Matching a required density within crystals of space group P4/mmm

The target is a density of 2.85 g/cm³, with a tolerance of 0.20 g/cm³, among 11 crystals of space group P4/mmm. Each candidate is calculated separately with PET-MAD-S 1.6 in UPET. The mean atomic mass is already known for every candidate and is listed below.

| candidate | mean atomic mass (u) |
|---|---|
| Rb2CuBiF6 | 56 |
| TaNbP2 | 84 |
| Tl2GeSnCl6 | 81 |
| Cs2CuBiF6 | 65 |
| AlTlAs2 | 95 |
| YAlN2 | 36 |
| ZrAg5 | 105 |
| K2SnPbCl6 | 62 |
| BaMg4Si3 | 40 |
| CaMgCl4 | 34 |
| K2CuBiF6 | 46 |

The choice follows a trend seen in earlier results for crystals of space group P4/mmm: those with a higher mean atomic mass mostly have a higher density as well. For ZrAg5, the first candidate, the result is 9.52 g/cm³. The result is above the target, so I moved to a crystal with a lower mean atomic mass, namely CaMgCl4 at 34 u. It gives 2.47 g/cm³. That is too low, so the next pick has a higher mean atomic mass: BaMg4Si3, with 40 u. It gives 2.91 g/cm³. With this result inside the tolerance, the search is complete after three runs.